Locating a crystal with a set Debye temperature among crystals of four elements

Of 10 crystals of four elements, which reaches a Debye temperature of 321 K, within 10 K? Calculations with PET-OMat-S in UPET answer this, one candidate at a time. Earlier calculations give the mean nearest-neighbour distance for each candidate, as follows.

| candidate | structure | mean nearest-neighbour distance (Å) |
|---|---|---|
| In2CdSiAs4 | I-42m | 2.50 |
| ScAlIn2N4 | R3m | 2.23 |
| Ni2Pd2SiGe3 | Pm | 2.42 |
| Li3CoNi5Ge3 | Imm2 | 2.43 |
| ZrTiPdSi3 | Amm2 | 2.62 |
| Hf2NiPtSn2 | R3m | 2.67 |
| AlFe4Pd2Bi | R3m | 2.54 |
| Cs3LaLu2S6 | C2/m | 2.93 |
| MnFe2Ni8Pd | P4mm | 2.51 |
| Cr4WMo3N8 | P-3m1 | 2.08 |

For crystals of four elements, earlier results link a larger mean nearest-neighbour distance to a lower Debye temperature in most cases. The choice follows this rule.

For In2CdSiAs4, the first candidate, the Debye temperature is 257 K.

The value falls short of the target, so the next candidate has a smaller mean nearest-neighbour distance. Ni2Pd2SiGe3, at 2.42 Å, gives 323 K.

Result for Ni2Pd2SiGe3: 323 K. This meets the target of 321 K.